Target: a Young's modulus of 55 GPa, within 8 GPa, from a pool of 11 crystals that contain oxygen. Each run covers one candidate, using SevenNet-l3i5+D3(BJ) in SevenNet.

Earlier calculations give the formation energy of each candidate, listed below.

\begin{tabular}{lrr}
\hline
candidate & structure & formation energy (eV/atom) \\
\hline
SiGeSn2O8 & Cmmm & -1.90 \\
Na2La2Si3O10 & I4/mmm & -2.82 \\
ZrHfPb2O6 & R3m & -2.56 \\
BaZrSi2O7 & Imma & -2.74 \\
Na2PbO2 & P2\_12\_12\_1 & -1.34 \\
AlInCu2O4 & C2/m & -1.57 \\
Na2GeO2 & P2\_12\_12\_1 & -1.57 \\
ScInCdO4 & R3m & -2.11 \\
Al3InO6 & Cm & -2.66 \\
ScInO3 & R3m & -2.55 \\
Na2SnO2 & P2\_12\_12\_1 & -1.51 \\
\hline
\end{tabular}

Guiding the search is a trend seen earlier in crystals that contain oxygen, whose members with a higher formation energy mostly show a lower Young's modulus. For Na2La2Si3O10, the first candidate, the result is 164 GPa. The value lies above the target. Next is ScInCdO4, whose formation energy of -2.11 eV/atom is higher, and it gives 98 GPa. With the result too high, we turn to AlInCu2O4, which has a higher formation energy (-1.57 eV/atom). Result: 141 GPa. The rule of thumb fails for AlInCu2O4, whose result moved away from the target. Formation energy is not everything, so we keep going. With the result too high, we turn to Na2PbO2, which has a higher formation energy (-1.34 eV/atom). Result: 42 GPa. A linear estimate based on the last two results gives a formation energy of about -1.37 eV/atom. Of the remaining crystals, Na2SnO2 is closest at -1.51 eV/atom, and its result is 57 GPa. With this result, the crystal that was looked for is found after five runs.